The aim was to find the pressure for which GaIn5Sb6 (P3m1) has a density of 6.667 g/cm³, to a tolerance of 0.040 g/cm³. Calculations were carried out with PET-OMAD-S+D3(BJ) in UPET. Runs are available at 0, 2, 4, 6 and 8 GPa and at no other settings.

The first run was performed at 0 GPa and gave 5.877 g/cm³. The current result was too low, and given that pressure raises the density, the appropriate next setting was 2 GPa. This run returned 6.110 g/cm³. From a linear estimate through the last two runs, the target should be reached at roughly 6.8 GPa. At 6 GPa, the closest accessible setting, the value was 6.499 g/cm³. A linear estimate based on the last two runs places the target near 7.7 GPa. We therefore calculated at 8 GPa, the closest available setting, and obtained 6.668 g/cm³. With this value inside the tolerance, the search was concluded.